Using VASP 6.6.1 with r2SCAN, we calculate the formation energy of 10 crystals of four elements one by one until one comes to -0.57 eV/atom, within 0.05 eV/atom. The table below lists the mean atomic mass of each candidate, which is already known:

```
candidate	mean atomic mass (u)
GaInAg2S4 (I-42m)	66
Ba3AsPS8 (P3m1)	60
Nb2VCN2 (P3m1)	46
InCdS2Cl (P2/m)	65
Sr2Ca2As2O (I4/mmm)	60
TiNbPb2O6 (R3m)	65
ZnCd5Se4S2 (R3)	84
Cd2HgSeS2 (Cm)	95
Al2In4Sb5As (P3m1)	100
ScAl3Ga2N6 (C2/m)	29
```

The choice is guided by earlier results for crystals of four elements: where the mean atomic mass is higher, the formation energy is mostly higher as well. First, Sr2Ca2As2O: the result is -1.79 eV/atom. To raise the value, the next candidate has a higher mean atomic mass. This is Cd2HgSeS2 at 95 u, giving -0.58 eV/atom. This is within the tolerance, so this crystal is the one sought.